Finding the pressure that gives MgCl2 (R-3m) a chosen minimum direct gap

The aim was to find the pressure that brings the minimum direct gap of MgCl2 (R-3m) to 6.548 eV, within 0.030 eV. I calculated it with r2SCAN+rVV10 in VASP 6.6.1. The answer has to come from runs at 0, 1, 2 and 4 GPa, as I cannot run at any other setting.

A first calculation at 0 GPa gives 6.377 eV. At the extreme setting used first, the result was too low. I therefore turned to the remaining side and ran 1 GPa, which gives 6.416 eV. Taking the last two runs and joining them by a straight line gives about 4.4 GPa for the target. Running 4 GPa, the closest available, gives 6.601 eV. The target lies between the results at 1 GPa and 4 GPa, so I ran 2 GPa, which lies between them. It gives 6.474 eV. No available setting meets the target. The results for the neighbouring settings 2 GPa and 4 GPa enclose 6.548 eV, yet both fall outside the tolerance. I list 4 GPa as the closest, with 6.601 eV, and linear interpolation between the two gives about 3.2 GPa.